The aim was a transverse strain of 0.666 % for SnGeSiC (Pmn2_1), with a tolerance of 0.070 %, reached by varying the strain along [001] under uniaxial stress. All runs were done in GPAW at the PBEsol+D3(BJ) level. Runs were available for -2, -1, +1 and +2 %, and only for these.

A first run was made at +2 %. It gave −0.687 %.
The value so far was too low. Because a crystal that is stretched in one direction usually shrinks across it, the next run used +1 %, which gave −0.332 %.
Taking a straight line through the previous two runs, the target lay at about −1.8 %. −2 % was the nearest setting available and gave 0.647 %.
This was within the tolerance, and the search ended after three runs.